Density of AlCu2Ag (F-43m) as a function of pressure

At which pressure does the density of AlCu2Ag (F-43m) reach 7.82 g/cm³, within 0.02 g/cm³? PBE calculations in Quantum ESPRESSO 7.5 are used to find out. No settings other than 0, 1.5, 3 and 6 GPa can be run.

We start at 0 GPa and obtain 7.72 g/cm³. The search moves to 3 GPa, because the value is too low and pressure raises the density. The result there is 7.91 g/cm³. A linear estimate from the last two points gives about 1.6 GPa. The closest setting available, 1.5 GPa, gives 7.82 g/cm³. This is within the tolerance, so the search ends after three runs.